Using PBEsol in SIESTA 5.4.2, we search for the biaxial strain in the (110) plane that gives Ca3Pb (Cu3Au type) a volume per atom of 30.056 Å³, within 0.100 Å³. The choice is limited to -2, -1, 0, +1 and +2 %, because runs were possible only at these settings.

Starting at 0 % gives a value of 31.096 Å³. Up to this point the value was too high. It is known that stretching a crystal usually gives it more volume, so the search moved to -2 % and obtained 30.106 Å³. The difference from the target is within the tolerance, and the search was complete after two runs.